Density across crystals that contain hafnium: a search for a target value

We search among 13 crystals that contain hafnium for one with a density of 12.199 g/cm³ within 0.600 g/cm³, computing one candidate at a time with r2SCAN in GPAW.

Each candidate comes with a known mean atomic mass, as listed here:

| candidate | structure | mean atomic mass (u) |
|---|---|---|
| HfTiSi2 | Cmmm | 70.63 |
| HfSi2 | Fddd | 78.22 |
| Hf3TiO8 | Amm2 | 59.28 |
| BaCaHf2O6 | Amm2 | 63.04 |
| HfNbIr6 | Fm-3m | 178.09 |
| CsKHfH6O6 | R3 | 30.17 |
| HfSi2C3 | P6_3mc | 45.12 |
| HfWO5 | Pmc2_1 | 63.19 |
| Hf2ZnSi | P4/mmm | 112.61 |
| HfTiIr6 | Fm-3m | 172.46 |
| HfSnS4 | Imma | 70.91 |
| Hf3Rh3SiGe2 | P-6 | 113.06 |
| Hf6FeTeS | P-6 | 142.94 |

Earlier results indicate that, among crystals that contain hafnium, the density is mostly higher when the mean atomic mass is higher. We let this guide the search.

We begin with HfTiIr6 and find 19.287 g/cm³. Since the result is too high, we go to a lower mean atomic mass: Hf3Rh3SiGe2, at 113.06 u, gives 11.596 g/cm³. To raise the result, we pick Hf6FeTeS, whose mean atomic mass is higher at 142.94 u. The calculation gives 12.467 g/cm³. That is within the tolerance, so the search has found its crystal.